**Finding a target formation energy among crystals that contain magnesium**

Using PBE in VASP, I compute the formation energy of one candidate after another among 11 crystals that contain magnesium until one is at -0.369 eV/atom to within 0.080 eV/atom. Listing the volume per atom of each candidate, taken from calculations done before:

```
candidate	structure	volume per atom (Å³)
Mg2HgS3	P6_3mc	24.3
Mg6Ni16As7	Fm-3m	13.2
CaMg	Cmmm	31.4
MgNb2Se6	P4_2/mnm	24.8
MgSnO3	R-3	11.7
Mg3SnO	Pm-3m	16.9
Ba2MgFe4Si4	Cmcm	18.5
MgAgN	P6_3/mmc	14.7
Mg14HfSn	Amm2	22.6
MgZn3O4	P-43m	12.3
SrMgTi2O6	I4mm	13.5
```

Among crystals that contain magnesium, a larger volume per atom has mostly gone with a higher formation energy in earlier results, so I let that guide the choice. Candidate 1 is MgZn3O4. Result: -1.739 eV/atom. Too low. I moved to Mg14HfSn, whose volume per atom is larger (22.6 Å³), and got -0.004 eV/atom. Linear estimate: volume per atom about 20.4 Å³. Nearest remaining: Ba2MgFe4Si4, 18.5 Å³. Result: -0.299 eV/atom. This is within tolerance, so the search ends here after three runs.